The question is which of 8 films that contain nitrogen has an ionisation energy of 5.5 eV, within 0.1 eV. The ionisation energy is calculated with HSE06@PBE in GPAW 26.7.0, one candidate at a time. The calculations used structures relaxed earlier with r2SCAN. Input data: the band gap of each candidate, from earlier calculations.

| candidate | crystal structure | film | band gap (eV) |
|---|---|---|---|
| Hf2N2O(101) | I4/mmm | 3.7 Å | 4.00 |
| NaTaN2(11-20) | R-3m | 7.8 Å | 2.09 |
| MgGeN2(11-20) | R3m | 8.0 Å | 1.88 |
| SrZn2N2(11-20) | P-3m1 | 3.6 Å | 1.39 |
| ZrBN2Cl(100) | I-4m2 | 5.9 Å | 3.37 |
| KCSN(010) | Pbcm | 16.4 Å | 5.34 |
| Si3N4(0001) | P6_3/m | 5.9 Å | 3.73 |
| Al2GaN3(11-20) | P-3m1 | 8.7 Å | 1.71 |

Guide for the search: earlier results for films that contain nitrogen. In these, the ionisation energy is mostly higher where the band gap is larger. The first candidate is MgGeN2(11-20). Its ionisation energy comes out as 5.8 eV. The value lies above the target. So the next candidate should have a smaller band gap. SrZn2N2(11-20) is chosen, at 1.39 eV. Its result is 3.9 eV. A straight line through the last two results puts the target at a band gap of about 1.80 eV. Among those left, Al2GaN3(11-20) comes nearest, at 1.71 eV. It gives 5.5 eV. This crystal is the one sought. The search ends after three runs.